What pressure brings the density of TiC (rock salt) to 5.02 g/cm³, within 0.02 g/cm³? This was settled by calculations with r2SCAN, using GPAW. Calculations are restricted to the settings 0, 2.5, 5 and 10 GPa, and no others can be run.

The search was started at 2.5 GPa, where 4.94 g/cm³ was obtained. Because the result so far was too low and pressure raises the density, 5 GPa was chosen next. It gave 4.98 g/cm³. Going further in the same direction, a run at 10 GPa was made, giving 5.07 g/cm³. The target of 5.02 g/cm³ could not be met within the tolerance. It falls between the results for 5 GPa and 10 GPa, two neighbouring settings, and of these 5 GPa is closer, with 4.98 g/cm³. Interpolating linearly between the two results places the target at about 7.2 GPa.